We calculate the volume per atom of 11 crystals that contain zinc one by one with Stillinger-Weber in LAMMPS until one reaches 32.90 Å³ within 0.30 Å³. The table below lists the known mean atomic mass of every candidate.

```
candidate           mean atomic mass (u)
Zn3CdHgS5 (R3m)                     66.9
Zn8SeS7 (P3m1)                      51.7
Zn4CdTe5 (I-4m2)                   101.2
ZnCdSeS (Pm)                        72.2
Zn3TeSeS (P3m1)                     72.5
ZnCd2Te2S (Cm)                      96.2
Zn5HgSe2S4 (Cm)                     67.8
ZnCdHg2S4 (Amm2)                    88.4
ZnCd4Te5 (R3m)                     115.3
Zn2Cd2Te3Se (Fmm2)                 102.2
Zn3HgS4 (Cm)                        65.6
```

Earlier results establish a rule that holds for crystals that contain zinc: the mean atomic mass and the volume per atom mostly rise together. This rule steers the search.

We calculate ZnCd2Te2S first and obtain 28.78 Å³. The result is too low. A higher mean atomic mass points to Zn2Cd2Te3Se, with 102.2 u, and the calculation gives 29.46 Å³. Since the result is too low, the next candidate has a higher mean atomic mass. We choose ZnCd4Te5 (115.3 u) and obtain 32.73 Å³. The result matches the target within the tolerance, which identifies this crystal as the one sought.